**Which of the crystals of space group R-3m reaches the wanted maximum zone-centre phonon frequency without LO shift**

This search goes through 10 crystals of space group R-3m until one reaches a maximum zone-centre phonon frequency without LO shift of 140.69 cm⁻¹ within 20.00 cm⁻¹. Calculations use PBE+D3(BJ) in the unnamed plane-wave code, one candidate at a time. Known values of volume per atom from earlier calculations are collected here for all candidates.

| candidate | volume per atom (Å³) |
|---|---|
| Bi3SbS6 | 25.0 |
| Bi3SbTe6 | 33.1 |
| MgCl2 | 22.2 |
| ZnPbI4 | 36.0 |
| AlCuO2 | 10.0 |
| Bi3SbSe6 | 27.7 |
| Al4Te3 | 23.5 |
| MnPbI4 | 36.5 |
| CdCl2 | 25.2 |
| Nb2Mo2O11 | 15.7 |

Earlier results for crystals of space group R-3m show that those with a larger volume per atom mostly have a lower maximum zone-centre phonon frequency without LO shift. This guides the choice of the next candidate.

The first candidate is Bi3SbS6, with a maximum zone-centre phonon frequency without LO shift of 270.00 cm⁻¹. The result is above the target. We move to a larger volume per atom and try Bi3SbSe6 (27.7 Å³), which gives 186.71 cm⁻¹. Too high. The next candidate, Bi3SbTe6, has a larger volume per atom of 33.1 Å³ and gives 149.77 cm⁻¹. It is the crystal that was looked for, found after three runs.